A search among crystals of space group Pmmm for a given shear modulus: progress report

Using SevenNet-0 in SevenNet, we calculate the shear modulus of 9 crystals of space group Pmmm one at a time until we find one at 24.55 GPa, within 3.00 GPa. Earlier calculations already give the volume per atom for every candidate. These values are collected here.

\begin{tabular}{lr}
\hline
candidate & volume per atom (Å³) \\
\hline
Zr2SiSnO8 & 11.832 \\
Hf2SiSnO8 & 11.537 \\
Ti2SiSnO8 & 10.616 \\
CoNi2W & 12.066 \\
Cs2CdPbBr3Cl3 & 36.717 \\
Sc2TaNbO8 & 12.291 \\
Hf2TaNbB8 & 9.614 \\
FeCoPt2 & 13.516 \\
Fe2CoNi5 & 11.054 \\
\hline
\end{tabular}

Within crystals of space group Pmmm, earlier results link a larger volume per atom to a lower shear modulus in most cases. This relation shapes the choice of candidates. We started with Zr2SiSnO8, which gives 86.40 GPa. Too high. We therefore moved to a larger volume per atom and took Cs2CdPbBr3Cl3, with 36.717 Å³. It yields 8.72 GPa. Too low. We therefore moved to a smaller volume per atom and took FeCoPt2, with 13.516 Å³. It yields 66.76 GPa. The search has ended without a match. Taken together, the results so far and the rule that guided the search place the wanted crystal at volume per atom between 13.516 Å³ and 36.717 Å³, but none of the untried candidates falls in that range. The nearest result came from Cs2CdPbBr3Cl3, at 8.72 GPa.